# Which share of In replaced by Al puts the heat capacity at 300 K of InAs (zinc blende) where I want it

I am searching for the share of In replaced by Al that brings the heat capacity at 300 K of InAs (zinc blende) to 22.15 J/(K·mol of atoms), within 0.08 J/(K·mol of atoms). Each run is a PET-OMAD-S calculation in UPET. The settings open to me are 0, 25, 50, 75 and 100 %, and nothing else.

I started at 0 % and got 23.89 J/(K·mol of atoms).
My starting point was already at the end of the range, and the result there was too high. That leaves only one direction to go, so the next run was 50 %, which gave 23.09 J/(K·mol of atoms).
Still short of the target after a step the right way. I tried 100 %, further on: 22.19 J/(K·mol of atoms).
This is within tolerance, so the search ends after three runs.